## Dependence of the mean nearest-neighbour distance of SrCaPI (Pmm2) on pressure

The aim is to find the pressure for which SrCaPI (Pmm2) has a mean nearest-neighbour distance of 2.7511 Å, to within 0.0060 Å. Calculations with optB88-vdW, carried out in Quantum ESPRESSO, serve this purpose. Only the settings 0, 1.5, 3 and 4.5 GPa are accessible to calculation.

At 0 GPa, the first run produces a value of 2.8770 Å. The result so far is too high. The relation that pressure usually brings the atoms closer together determines the side on which the search continues, and the calculation at 1.5 GPa yields 2.8267 Å. Since the previous change was in the right direction but too small, the setting is advanced to 3 GPa, where the result is 2.7861 Å. Drawing a straight line through the two most recent runs gives an estimate of about 4.3 GPa. Of the available settings, 4.5 GPa lies nearest, and the run there gives 2.7521 Å. This agrees with the target within the tolerance, so no further calculation is required.